# Finding the biaxial strain in its plane that gives ZrBrN (single layer) the right band gap

This search looks for the biaxial strain in its plane that brings the band gap of ZrBrN (single layer) to 2.92 eV, to within 0.02 eV, using HSE06@PBE in GPAW. The crystal structures used here had previously been brought to equilibrium with LDA. Because runs can only be performed at -2, -1, 0, +1 and +2 %, the question comes down to choosing among these settings.

To begin with, a run at -1 % gives 3.25 eV. Too high, then. With just one result there is no telling which way to turn, so the search tries 0 % next and obtains 3.14 eV. A linear estimate from the last two runs points to roughly +2.0 %, so the next run uses the nearest available setting, +2 %, and yields 2.93 eV. That is within the tolerance, so the search ends there, after three runs.

The table below lists every run described above, in the order in which it was carried out.

| strain (%) | band gap (eV) |
|---|---|
| -1 | 3.25 |
| 0 | 3.14 |
| 2 | 2.93 |